Identifying a crystal with a given density of states near the Fermi level among films that contain zirconium

The aim was to find, among 10 films that contain zirconium, a crystal whose density of states near the Fermi level equals 1.6 states/eV per atom to within 0.1 states/eV per atom. Each candidate was calculated in turn using PBEsol in VASP. The table below gives the mean nearest-neighbour distance of every candidate as known from previous calculations.

| candidate | crystal structure | film | mean nearest-neighbour distance (Å) |
|---|---|---|---|
| Zr3PbSb2(001) | – | 8 Å, Pb at the surface | 2.906 |
| ZrCo2Sn(110) | Heusler | 8.8 Å | 2.558 |
| MgZr3(111) | Cu3Au type | 7.7 Å | 3.033 |
| Zr4CN3(010) | C2/m | 4.9 Å | 2.216 |
| ZrNiP2(100) | P4/nmm | 7.2 Å | 2.368 |
| Zr2Hf2CN3(11-20) | P-3m1 | 7.9 Å | 2.164 |
| Zr2ZnAl2Ni(010) | C2/m | 7.6 Å | 2.537 |
| ZrHfCN(11-20) | P3m1 | 8.0 Å | 2.167 |
| ZrSi2(110) | Cmcm | 14.3 Å | 2.531 |
| ZrMoN2(11-20) | P-6m2 | 8.8 Å | 2.107 |

The selection relied on a trend seen in earlier results for films that contain zirconium, in which a larger mean nearest-neighbour distance usually accompanies a higher density of states near the Fermi level. The initial candidate was ZrSi2(110), whose density of states near the Fermi level came out at 0.3 states/eV per atom. The result lies below the target. The next candidate, MgZr3(111), has a larger mean nearest-neighbour distance (3.033 Å) and gave 1.6 states/eV per atom. This crystal thus satisfies the target of 1.6 states/eV per atom and concludes the search.